We want to find the biaxial strain in its plane at which Bi2Sb2Te3Se3 (single layer) attains an ionisation energy of 5.487 eV, to within 0.010 eV. This is done with a series of calculations using LDA in CP2K. The settings available for the runs are limited to -1.6, -0.8, 0, +0.8 and +1.6 %.

Starting at −1.6 %, we obtain 5.197 eV. An extreme setting was used for the first run, and the value it produced is too low. This leaves settings on one side only, and the natural next step is −0.8 %. That run gives 5.286 eV. If the last two results are joined by a straight line, the target falls at about +1.01 %. The closest setting on offer is +0.8 %, which gives 5.438 eV. A straight line through the last two runs reaches the target at about +1.32 %. The nearest available setting is +1.6 %, and there the result is 5.481 eV. This lies within the tolerance of the target, so the search ends here.